This part records a search among 9 crystals that contain cobalt for a net spin moment per atom of 0.77 μB, within 0.03 μB. Each candidate was calculated on its own with PBE in VASP 6.6.1.

For reference, this table shows the density of states near the Fermi level of each candidate from earlier calculations.

```
candidate                  DOS within 0.2 eV of the Fermi level (states/eV per atom)
FeCo3B2 (Fmm2)                                                                 0.990
SrCoO3 (cubic perovskite)                                                      0.712
Al2CoIr (P4/mmm)                                                               0.288
CoCuRu (I4mm)                                                                  1.198
CoAg (P-3m1)                                                                   0.611
CoNi2Cu4Pt (P4mm)                                                              1.056
Co2Ru (C2/m)                                                                   1.553
Al4Co3Ni (Im-3m)                                                               0.542
Co3Cu (I4/mmm)                                                                 1.296
```

For crystals that contain cobalt, the earlier data suggest a pattern: the density of states near the Fermi level and the net spin moment per atom mostly rise together. So when I needed a larger net spin moment per atom, I looked at candidates with a higher density of states near the Fermi level. For the first candidate, Co3Cu, I obtained 1.27 μB. That is too high, so I moved to a crystal with a lower density of states near the Fermi level: FeCo3B2, at 0.990 states/eV per atom. It gave 0.89 μB. The value lies above the target, so I went on to SrCoO3, whose density of states near the Fermi level is lower (0.712 states/eV per atom). It gave 0.52 μB. The search ended with no crystal found. From the rule I followed and the values collected so far, I expected the density of states near the Fermi level of the wanted crystal to fall between 0.712 states/eV per atom and 0.990 states/eV per atom. No candidate left untried has a density of states near the Fermi level in that interval. Of the crystals I did compute, FeCo3B2 came closest, with 0.89 μB.